The question was at which biaxial strain in its plane the minimum direct gap of W2Mo2Te4Se3S (single layer) would be 1.33 eV, with a tolerance of 0.01 eV. It was answered by runs with r2SCAN in GPAW. At no setting other than 0, +0.5, +1 and +1.5 % was a run possible.

The first run, at 0 %, gave 1.39 eV. The value from the first run was too high, and that run had already used a setting at the limit of the range. This left settings on one side only. The run with +0.5 % gave 1.34 eV. This lay within the tolerance, and no further settings were tried.